## Search among crystals that contain magnesium for a target band gap

The aim was to find which of 8 crystals that contain magnesium had a band gap of 2.71 eV, within 0.20 eV. The band gap was calculated for one candidate at a time with HSE06@PBE in GPAW 26.7.0. The crystal structures had been relaxed with PBE beforehand.

The candidates, with their mean atomic mass as already known:

<table>
<tr><th>candidate</th><th>mean atomic mass (u)</th></tr>
<tr><td>Mg3In2N4 (C2/c)</td><td>40</td></tr>
<tr><td>Mg3ZnSe4 (P-43m)</td><td>57</td></tr>
<tr><td>Mg2TaAlO6 (Fm-3m)</td><td>35</td></tr>
<tr><td>MgTeO (R3)</td><td>56</td></tr>
<tr><td>Mg3HgSe2S2 (Pmm2)</td><td>62</td></tr>
<tr><td>MgZrAl2O6 (R32)</td><td>27</td></tr>
<tr><td>BaSr2MgGe2O8 (P-3m1)</td><td>44</td></tr>
<tr><td>Mg2SiSnN4 (P2_1)</td><td>31</td></tr>
</table>

The choice was guided by earlier results for crystals that contain magnesium, in which a higher mean atomic mass mostly went with a smaller band gap.

The search began with MgTeO, which gave 0.81 eV.

Since the value fell short of the target, Mg3In2N4, with its lower mean atomic mass of 40 u, was taken next, giving 1.11 eV.

Too low, so the search moved to a lower mean atomic mass, choosing MgZrAl2O6 at 27 u. It gave 5.61 eV.

By a straight line through the last two points, the target lay at a mean atomic mass of about 35 u. Among the remaining candidates Mg2TaAlO6 was nearest (35 u) and gave 3.11 eV.

Search stopped after four runs. The results and the guiding rule placed the mean atomic mass of the wanted crystal between 35 u and 40 u. No candidate left untried had a mean atomic mass in that interval. Closest result: Mg2TaAlO6, with 3.11 eV.